This search aims to identify, among 9 crystals of space group F-43m, one whose minimum direct gap equals 1.7 eV within 0.1 eV. The minimum direct gap of each candidate is computed individually with LAK in VASP. All calculations used structures that had previously been relaxed with PBEsol. For all candidates, the mean atomic mass is available beforehand, as listed below.

```
candidate	mean atomic mass (u)
BaHfTiSnO6	58
SrZrHfPbO6	66
ReTeS	115
BaSrHfSnO6	62
HfSiO4	45
LiLu4InS8	77
SiGeO4	27
SrHfTiSnO6	53
CaHfTiSnO6	48
```

Among crystals of space group F-43m, earlier results indicate that a higher mean atomic mass mostly goes with a smaller minimum direct gap. The search uses this as a guide.

The first crystal taken up is CaHfTiSnO6, and its minimum direct gap is found to be 3.1 eV. To bring the result down, a candidate with a higher mean atomic mass is needed. The next calculation is for SrZrHfPbO6, with a mean atomic mass of 66 u, and gives 3.9 eV. The result for SrZrHfPbO6 moved away from the target, contrary to the rule of thumb, which shows that the mean atomic mass is not the only factor. The search continues. As the value is too high, a candidate with a higher mean atomic mass is selected, namely ReTeS, with 115 u. Its result is 0.8 eV. This is below the target, so a crystal with a lower mean atomic mass is taken next. The choice is LiLu4InS8, whose mean atomic mass is 77 u, and it gives 1.7 eV. The crystal thus meets the target of 1.7 eV, and the search concludes.